## Exercise: finding a wanted Young's modulus among crystals of space group Cm

Exercise: search 13 crystals of space group Cm for a Young's modulus of 49.9 GPa. The tolerance is 10.0 GPa. We calculate one candidate at a time with MACE-MPA-0 in MACE.

For each candidate, the volume per atom is known from earlier work. We list them here.

| candidate | volume per atom (Å³) |
|---|---|
| Si5Sn2Pb | 26.1 |
| Sb4Te5Se | 33.4 |
| PdPt7Si4Ge4 | 15.9 |
| MgCd4Te4S | 34.0 |
| ZrCrCN | 10.3 |
| Sc3AlGaInN6 | 10.9 |
| CoNiPdRuSi8 | 14.4 |
| Pt8Si7Ge | 15.4 |
| Si3Sn3Pb4 | 32.4 |
| Ga2In4As3P3 | 26.1 |
| ZrHfSnPb3O9 | 14.8 |
| Al4Rh3 | 15.0 |
| Mg2ZnCdSe4 | 27.0 |

We can use a trend found in earlier results for crystals of space group Cm. In these crystals, the Young's modulus is mostly lower where the volume per atom is larger. That guides our choice.

The search begins with MgCd4Te4S, which gives 34.8 GPa.

The last result lies below the target. We pick Si3Sn3Pb4, since its volume per atom of 32.4 Å³ is smaller. Its result is 30.6 GPa.

With Si3Sn3Pb4, the search took a step backwards. The volume per atom is evidently not the only influence. We keep searching. We are below the target. We therefore move to a smaller volume per atom. The candidate Mg2ZnCdSe4 has 27.0 Å³ and gives 46.4 GPa.

The tolerance is met. We have found the crystal after three runs.